**Finding the share of S replaced by Se at which ZrS2 (CdI2 type) reaches a target density**

The aim is to find the share of S replaced by Se at which ZrS2 (CdI2 type) has a density of 5.4 g/cm³, within 0.1 g/cm³. Each run is an r2SCAN+D3(BJ) calculation in the unnamed code. The available settings are 0, 25, 50, 75 and 100 %, and runs at any other setting are not possible.

At 75 %, the result is 5.0 g/cm³. Too low. To find the direction, a second run follows at 50 %, giving 4.6 g/cm³. From the last two runs, a linear estimate gives roughly 100 %. The closest setting that can be used is 100 %. It yields 5.4 g/cm³. That meets the target of 5.4 g/cm³. Search complete.